Using WC in SIESTA 5.4.2, we calculate the volume per atom of 12 crystals that contain aluminium one at a time until one reaches 17.610 Å³, within 0.700 Å³. The following list gives the known mean atomic mass for all candidates.

```
candidate     structure  mean atomic mass (u)
GaAlN2               Cm                  31.2
Zn4AlGa7           Amm2                  64.7
AlCu2Ag           F-43m                  65.5
AlCu             P4/mmm                  45.3
LaYAl2O6            R32                  37.8
Al5Sb4As            R3m                  69.7
AlIn3Sb4            R3m                 107.3
Al2Ga3Sb3As2         Cm                  77.8
Zn2Al3            P-3m1                  42.3
Al5InN6              Cm                  27.8
ScAlIn2O6          C2/m                  39.8
Al3GaOs2             C2                  88.5
```

Earlier results for crystals that contain aluminium show that those with a higher mean atomic mass mostly have a larger volume per atom, and we use this to guide the choice of the next candidate. The first candidate is Al5InN6, whose volume per atom comes out at 11.335 Å³. The value is too low. A higher mean atomic mass should help, so we take AlCu, whose mean atomic mass is 45.3 u, and obtain 13.641 Å³. Taking the last two results as points on a straight line places the target at a mean atomic mass near 75.4 u. With 77.8 u, Al2Ga3Sb3As2 is the nearest remaining candidate. It gives 26.645 Å³. On a straight line through the last two points, the target corresponds to a mean atomic mass of about 55.2 u. We therefore take Zn4AlGa7, whose mean atomic mass of 64.7 u is the closest left, and obtain 17.881 Å³. With 17.881 Å³, Zn4AlGa7 meets the target of 17.610 Å³, and the search ends after four runs.